The objective was an electron affinity of 4.627 eV, within 0.100 eV, from one of 10 films with (100) faces that contain oxygen. Candidates were calculated one after another in SIESTA with revPBE. The geometries used were taken from prior relaxations with PBE.

Values of band gap for all candidates, taken from previous calculations, were as follows.

| candidate | crystal structure | film | band gap (eV) |
|---|---|---|---|
| ZnSiO3(100) | C2/m | 14.9 Å | 1.55 |
| ZrO2(100) | Pca2_1 | 8.0 Å | 3.72 |
| SiGeO4(100) | Cmmm | 9.2 Å | 2.24 |
| HfO2(100) | P4_2/nmc | 3.6 Å | 3.98 |
| ZrHfO4(100) | I-4m2 | 4.0 Å | 4.46 |
| SiGeN2O(100) | P2_1 | 19.3 Å | 3.01 |
| SrZrTiPbO6(100) | I-4 | 5.7 Å | 3.27 |
| NbAlO4(100) | C2/m | 5.8 Å | 3.49 |
| TaVO5(100) | Pmn2_1 | 5.6 Å | 1.52 |
| AlGaO3(100) | C2/m | 10.4 Å | 2.55 |

Among films with (100) faces that contain oxygen, earlier data showed band gap and electron affinity mostly moving in opposite directions: a larger band gap usually meant a smaller electron affinity. Candidates were picked accordingly.

Run one was done for HfO2(100) and gave 1.979 eV. Too low. The next candidate, ZnSiO3(100), had a smaller band gap (1.55 eV) and gave 4.575 eV. This crystal satisfied the criterion, and the search was closed.